Picking one of the crystals of two elements by its maximum zone-centre phonon frequency without LO shift

Among 10 crystals of two elements, we want one whose maximum zone-centre phonon frequency without LO shift is 268 cm⁻¹, within 30 cm⁻¹. The maximum zone-centre phonon frequency without LO shift comes from HSE06 calculations in the unnamed plane-wave code, one crystal at a time.

The table below lists the known mean atomic mass of each candidate.

```
candidate     structure  mean atomic mass (u)
Zr2Ni            I4/mcm                  80.4
TaC           rock salt                  96.5
SiC              P6_3mc                  20.0
SiC                P3m1                  20.0
GeO2               Pbcn                  34.9
Zn2Sn      antifluorite                  83.2
CuAg            WC type                  85.7
Al3Pd2            P-3m1                  58.8
Ag3Sn              Pmmn                 110.6
Cu2Ir         CdI2 type                 106.4
```

For crystals of two elements, earlier results show that a higher mean atomic mass mostly goes with a lower maximum zone-centre phonon frequency without LO shift. We use this to pick the next candidate.

1. The first candidate is Zn2Sn. The calculation gives 136 cm⁻¹.
2. Too low. We move to a lower mean atomic mass and choose Al3Pd2, whose mean atomic mass is 58.8 u. The result is 334 cm⁻¹.
3. This is too high. So we pick a crystal with a higher mean atomic mass: Zr2Ni, with 80.4 u. It gives 205 cm⁻¹.

We made three runs toward the target of 268 cm⁻¹. None of them found the wanted crystal. By the search rule and these results, its mean atomic mass should be between 58.8 u and 80.4 u. There is no untried candidate in this range. The closest was Zr2Ni, with 205 cm⁻¹.